Using CP2K 2026.2 and PBE, we search for the pressure at which ZrHfGe2O8 (I-4) reaches a lattice parameter a of 4.8655 Å within 0.0030 Å. Calculations are available only at the following settings: 0, 2.5, 5 and 10 GPa.

A first calculation at 0 GPa returns 4.8974 Å.
So far the result is too high. We know that pressure usually shortens the lattice parameters. Following that, the next run uses 5 GPa and yields 4.8668 Å.
We have reached the target of 4.8655 Å within the tolerance, so we stop.